Which of 12 bismuth-doped crystals that contain germanium has a change in volume per atom of 0.894 %, to within 0.100 %? We calculate the change in volume per atom for one candidate at a time, using r2SCAN in the unnamed code. The distance to the site's neighbours of every candidate is already known from earlier calculations, and the values are collected in the following table.

\begin{tabular}{lrrr}
\hline
candidate & crystal structure & defect & mean distance to neighbours (Å) \\
\hline
Pt8Si5Ge3 & Pm & Bi-doped, cell of 32 atoms & 2.87 \\
Si3Ge5 & P3m1 & Bi-doped, cell of 72 atoms & 2.67 \\
In2Ge2O7 & Fd-3m & Bi-doped, cell of 44 atoms & 2.20 \\
MgGeN2 & Pna2\_1 & Bi-doped, cell of 32 atoms & 2.20 \\
SiGe4 & I-4m2 & Bi-doped, cell of 30 atoms & 2.72 \\
GaIn3GeTe5 & Imm2 & Bi-doped, cell of 30 atoms & 3.02 \\
ZrGeO4 & P4/nbm & Bi-doped, cell of 24 atoms & 2.09 \\
Si5Ge3Sn6 & Cm & Bi-doped, cell of 28 atoms & 2.88 \\
ZrSiGe2O8 & C2/m & Bi-doped, cell of 48 atoms & 2.16 \\
Si3Ge5Sn2 & Imm2 & Bi-doped, cell of 30 atoms & 2.74 \\
CdCu2GeTe4 & I-42m & Bi-doped, cell of 32 atoms & 2.72 \\
SiGe & P-6m2 & Bi-doped, +0.8\% biaxial strain in the (0001) plane, cell of 36 atoms & 2.67 \\
\hline
\end{tabular}

Earlier results for bismuth-doped crystals that contain germanium show that distance to the site's neighbours and change in volume per atom mostly move in opposite directions, so that a larger distance to the site's neighbours tends to go with a smaller value of change in volume per atom. We use this to guide the choice among the candidates.

1. For Bi-doped Si3Ge5, our first candidate, the result is 1.146 %.
2. Since the result is too high, we choose Bi-doped SiGe4, whose distance to the site's neighbours of 2.72 Å is larger. The calculation gives 3.161 %.
3. Contrary to our rule of thumb, Bi-doped SiGe4 takes us further from the target. Clearly the distance to the site's neighbours does not decide everything, and the search goes on. We are above the target and therefore move to a larger distance to the site's neighbours. For Bi-doped GaIn3GeTe5, at 3.02 Å, we find 0.065 %.
4. From a linear estimate through the last two results, the target should lie at a distance to the site's neighbours near 2.94 Å. Of the candidates still open, Bi-doped Si5Ge3Sn6 at 2.88 Å is nearest. It gives 0.986 %.

We have therefore found the crystal we were looking for, after four runs in total.